### Finding the pressure at which GaCuSeS (Cc) reaches a given lattice parameter c

To find the pressure that gives GaCuSeS (Cc) a lattice parameter c of 6.3812 Å within 0.0100 Å, I ran PET-OMat-S+D3(BJ) calculations in UPET. The setup allows runs at 0, 2, 4 and 8 GPa and at no other settings.

At 2 GPa, the first run gives 6.5312 Å. The value so far is too high. Since pressure usually shortens the lattice parameters, the next run was 8 GPa, which gave 6.3866 Å. That is close enough to 6.3812 Å, so no further runs are needed.